Finding the strain along [001] under uniaxial stress that gives ZrTi3O8 (P2) the transverse strain I want

Which strain along [001] under uniaxial stress brings the transverse strain of ZrTi3O8 (P2) to -0.27 %, within 0.05 %, can be answered with r2SCAN calculations in the unnamed plane-wave code, and that is what was done here. Runs are only possible at -1.6, -0.8, +0.8 and +1.6 %, so the answer has to come from one of those settings.

The first run, at +1.6 %, gives -0.49 %.

The value so far is too low, and since a crystal that is stretched in one direction usually shrinks across it, the next setting to try is -0.8 %, which gives 0.25 %.

A straight line through the last two runs reaches the target at about +0.89 %. The nearest available setting is +0.8 %, which gives -0.25 %.

That is within the tolerance of the target, so the search stops here.